### Search for a target static permittivity among crystals of three elements

Which of 15 crystals of three elements has a static permittivity of 5.8, within 0.5? The static permittivity is calculated for one candidate at a time with PBE+D3(BJ) in the unnamed plane-wave code. For each candidate, the band gap from earlier calculations is as follows.

```
candidate  structure  band gap (eV)
Ca3MgCl8        C2/m           4.90
WTeSe         P6_3mc           0.70
YGaN2          P-4m2           0.44
GeSiC2         P-6m2           1.34
MgCdCl4         C2/m           3.92
ScTaCl8           P2           2.07
WMo3S8            Cm           0.80
TaSbC2           R3m           0.74
CaMg3Cl8        C2/m           5.27
ZrHfF8          C222           5.78
Sc2I3Br3          R3           2.05
CaPb3I8        P-3m1           2.64
MoTeSe           R3m           0.57
ZrSnS4         P-3m1           0.76
SiGeS4         P-4m2           1.38
```

For crystals of three elements, earlier results indicate that the static permittivity mostly falls as the band gap rises: a larger band gap usually means a lower static permittivity. This informs the selection.

The first candidate, GeSiC2, gives a static permittivity of 15.8. Too high, so the search turns to a larger band gap, choosing Ca3MgCl8 (4.90 eV), which gives 5.5. This meets the target of 5.8 within the tolerance, so the crystal is the one looked for.